## The band gap of crystals that contain chlorine and the search for a match

We want a crystal with a band gap of 3.8 eV, to within 0.2 eV, from a list of 11 crystals that contain chlorine. The calculations, with PBEsol in GPAW 26.7.0, go one candidate at a time.

For each of the candidates, the formation energy is known from previous calculations:

```json
[
  {"candidate": "CsNiCl3", "structure": "P6_3/mmc", "formation energy (eV/atom)": -1.2754},
  {"candidate": "Mn2NClF2", "structure": "Pmmm", "formation energy (eV/atom)": -1.1635},
  {"candidate": "CsRbPb2Cl6", "structure": "P4/mmm", "formation energy (eV/atom)": -1.5252},
  {"candidate": "Y2CuAgCl8", "structure": "P-4", "formation energy (eV/atom)": -1.6613},
  {"candidate": "Cs2Pb2Br3Cl3", "structure": "R-3m", "formation energy (eV/atom)": -1.4820},
  {"candidate": "NaYBr2Cl2", "structure": "R3m", "formation energy (eV/atom)": -1.9872},
  {"candidate": "Cs2CuBiCl6", "structure": "P4/mmm", "formation energy (eV/atom)": -1.3044},
  {"candidate": "K2InAgCl6", "structure": "Fm-3m", "formation energy (eV/atom)": -1.3735},
  {"candidate": "ZrPCl", "structure": "P-4m2", "formation energy (eV/atom)": -0.9227},
  {"candidate": "MgCoAsCl", "structure": "P3m1", "formation energy (eV/atom)": -0.0369},
  {"candidate": "CsKICl", "structure": "P4/mmm", "formation energy (eV/atom)": -1.7604}
]
```

The choice of candidates is guided by what earlier results show for crystals that contain chlorine: a higher formation energy usually comes with a smaller band gap.

Starting with Cs2Pb2Br3Cl3, we find a band gap of 1.5 eV.

The result is below the target. Turning to a crystal with a lower formation energy, we pick NaYBr2Cl2 (-1.9872 eV/atom) and get 3.8 eV.

This is close enough to the target of 3.8 eV, so this crystal is the one the search was looking for, found after two runs.